So here's the problem: for RbCl (rock salt), what biaxial strain in the (001) plane gives a band gap of 4.763 eV, to within 0.020 eV? We'll work it out with PBEsol calculations in VASP. We can only run the calculation at a fixed set of settings, namely -3, -1.5, 0, +1.5 and +3 %.

Our first setting is 0 %, and it gives 4.893 eV.

We're above the target, and from one run we can't see which way to go. The next run, at -1.5 %, gives 4.959 eV.

A linear estimate from the last two points puts the target near +3.0 %. So we go to +3 %, the closest available setting, and get 4.713 eV.

If we draw a straight line through the last two runs, it reaches the target at about +2.1 %. The nearest setting we can use is +1.5 %, and that gives 4.801 eV.

The search stops with no setting found. The two neighbours +1.5 % and +3 % bracket the target, 4.763 eV, but both results are outside the tolerance. We report +1.5 % as the closest, at 4.801 eV, and note that a straight line between the two results reaches the target at about +2.1 %.

The table below gathers the runs we just walked through, listed in the order they were done.

```
strain (%)	band gap (eV)
0	4.893
-1.5	4.959
3	4.713
1.5	4.801
```